### Finding the biaxial strain in the (001) plane that gives Al (fcc) a set mean nearest-neighbour distance

We want to find the biaxial strain in the (001) plane at which the mean nearest-neighbour distance of Al (fcc) reaches 2.8497 Å, within 0.0010 Å. We answer this with calculations using PBEsol in the unnamed plane-wave code. The runs are limited to -1, 0, +1 and +2 %.

We start at 0 %. The result is 2.8388 Å.

It is known that stretching a crystal usually moves its atoms apart. The current value is too low, so the next setting was +2 %. This run gave 2.8501 Å.

So the target of 2.8497 Å is met within the tolerance. It took two runs.

Between the runs, interpolation gives about +1.93 % for exactly 2.8497 Å.